Using PET-OMat-S in UPET 0.3.1, I searched for the biaxial strain in the (0001) plane at which the strain normal to the plane of VN (NiAs type) equals -0.5 %, within a tolerance of 0.1 %. Runs are possible only at the following settings: -1, -0.5, +0.5 and +1 %.

The first run, at -1 %, gave 0.5 %. With the result too high, I relied on the fact that a crystal that is stretched in a plane usually gets thinner across it. That points towards +0.5 %, which gave -0.2 %. Drawing a straight line through the last two results, one arrives at about +1.14 %. The closest setting available is +1 %, and it gave -0.5 %. As this is within the tolerance, no further runs were needed. The search took three runs in total.